We have 10 crystals of space group C222 and want the one with a band gap of 3.2 eV, allowing 0.2 eV. The band gap is calculated with PBE0 in VASP for one candidate at a time. For the geometry, we used structures that had already been relaxed with PBEsol.

Each candidate comes with a known mean atomic mass, shown in this table.

```
candidate    mean atomic mass (u)
Zn5TeSeS3                    63.0
Hf2GeO6                      58.4
HfSi2O6                      36.7
TiSi2O6                      22.2
ZrHfTi2O8                    41.1
ZrSi2O6                      27.0
HfTi3O8                      37.5
Ga2InN3                      49.4
Si2SnO6                      30.1
AlGa3In2As6                  76.3
```

Earlier results tell us something useful here: among crystals of space group C222, the band gap is mostly smaller when the mean atomic mass is higher. The choice of candidates follows this trend. First we calculate Hf2GeO6 and obtain 6.7 eV. We need a lower result, which points to a higher mean atomic mass. AlGa3In2As6, with 76.3 u, gives 1.8 eV. Too low. Next is Zn5TeSeS3, whose mean atomic mass is lower, at 63.0 u. Its result is 3.1 eV. The result is within the tolerance, and this crystal is the one the search was after.